We want a crystal with an ionisation energy of 6.696 eV, within 0.100 eV, from a list of 12 films that contain silicon. Method: PBE, program: VASP 6.6.1, one candidate per run. The table below gives the band gap of each candidate, taken from earlier calculations.

| candidate | crystal structure | film | band gap (eV) |
|---|---|---|---|
| SiO2(001) | rutile | 16.2 Å | 2.4 |
| SiGe2(001) | Cmcm | 6.6 Å, H-capped | 0.8 |
| SiGe(100) | C2/m | 11.9 Å, H-capped | 0.9 |
| ZrSiO4(001) | I4_1/a | 10.6 Å | 4.0 |
| SiGe2Sn(001) | C2/m | 14.2 Å, H-capped | 0.4 |
| TiSiC2(10-10) | P6_3mc | 11.1 Å | 0.3 |
| Si2GeC(010) | Cm | 3.4 Å | 0.8 |
| SiPbC2(11-20) | P6_3mc | 6.8 Å | 0.5 |
| MgSiP2(010) | Pna2_1 | 4.0 Å | 1.7 |
| Si3Ge(010) | Cc | 6.7 Å, H-capped | 0.6 |
| HfSiO4(001) | I4_1/a | 5.3 Å | 4.3 |
| SiGeSn2(110) | Imm2 | 4.1 Å, H-capped | 2.3 |

Earlier work on films that contain silicon suggests a rule of thumb: where the band gap is larger, the ionisation energy is mostly higher too. We follow it here.

The first run is SiGe2Sn(001), giving 4.490 eV.

Below target. Next is SiO2(001), with a larger band gap (2.4 eV). Result: 6.674 eV.

This one fits 6.696 eV within the tolerance, so the search ends here after two runs.